# Share of In replaced by Al as a means of setting the mean nearest-neighbour distance of InO (I4/mmm)

Using MACE with MACE-MPA-0+D3(BJ), we determine the share of In replaced by Al at which the mean nearest-neighbour distance of InO (I4/mmm) comes to 2.1162 Å, allowing a tolerance of 0.0400 Å. Runs are limited to 0, 25, 50, 75 and 100 %, and no intermediate settings are available.

A first calculation is made at 0 % and gives 2.2105 Å. At the extreme setting used first, the value was too high. Settings on one side are therefore the only ones left, and 50 % was tried next. It gave 1.9970 Å. Drawing a straight line through the two most recent points gives about 22 % for the target. The closest setting we can use is 25 %, and it yields 2.0158 Å. The target of 2.1162 Å falls between the results obtained for 0 % and 25 %, two adjacent settings, and both miss it by more than the tolerance. The search therefore ends with 0 % as the closest setting, at 2.2105 Å. A straight line through the two results reaches the target near 12 %.

For reference, every run discussed so far is summarised below, in the order in which it was made.

| share replaced (%) | mean nearest-neighbour distance (Å) |
|---|---|
| 0 | 2.2105 |
| 50 | 1.9970 |
| 25 | 2.0158 |